Among 10 crystals of space group Pm, we look for one with a mean nearest-neighbour distance within 0.030 Å of 1.799 Å. Calculations with PBEsol in Quantum ESPRESSO are run for one candidate at a time. For all candidates, the mean atomic mass is known in advance:

| candidate | mean atomic mass (u) |
|---|---|
| NbVRu2O8 | 39.50 |
| Ni4Si3Ge | 48.96 |
| NbW2CN2 | 83.44 |
| TaVO5 | 44.56 |
| Ge2SiN4 | 32.77 |
| ZnHgSe2O8 | 45.99 |
| Zr2TiNiSi4 | 50.17 |
| AlGaIn2P4 | 56.28 |
| Si2Ge9C5 | 48.12 |
| CdHg3Te2Se2 | 140.92 |

Among crystals of space group Pm, a higher mean atomic mass mostly goes with a larger mean nearest-neighbour distance, according to earlier results. We use this to choose the next candidate.

1. First, CdHg3Te2Se2 is calculated. The result is 2.694 Å.
2. This is too high, so the next candidate should have a lower mean atomic mass: AlGaIn2P4, with 56.28 u. It gives 2.398 Å.
3. Since the value is too high, we choose Ge2SiN4, whose mean atomic mass is lower, at 32.77 u. Its result is 1.785 Å.

The search is therefore complete after three runs, and this crystal is the answer.